This section describes a search: at which strain along [001] under uniaxial stress does the volume per atom of NbAlCoRu (P4mm) come to 13.68 Å³, within 0.01 Å³? The calculations were done with PBEsol, using VASP 6.6.1. The choice is limited to -1, 0, +1 and +2 %. Runs at other settings are not possible.

The search begins at 0 %, with a result of 13.60 Å³. The result so far is too low, and stretching a crystal usually gives it more volume. On that basis the search continues with +2 %, which returns 13.68 Å³. This meets the target of 13.68 Å³ within the tolerance, so no further runs are needed.